Task: find the biaxial strain in the (001) plane at which ZrSiGe2O8 (Cmmm) has a band gap of 1.457 eV (tolerance 0.006 eV). Calculations are run with revPBE in SIESTA. Runs are possible only at the following settings: -1.6, -0.8, 0, +0.8 and +1.6 %.

The search begins at 0 %, which gives 1.515 eV. The value is above the target. A second run at −1.6 % is made to find the direction and gives 1.587 eV. The last two runs, joined by a straight line, put the target near +1.29 %. At +1.6 %, the nearest available setting, 1.458 eV is obtained. This is within the tolerance, and the search ends.

A record of all runs, in chronological order, is given below.

| strain (%) | band gap (eV) |
|---|---|
| 0 | 1.515 |
| −1.6 | 1.587 |
| 1.6 | 1.458 |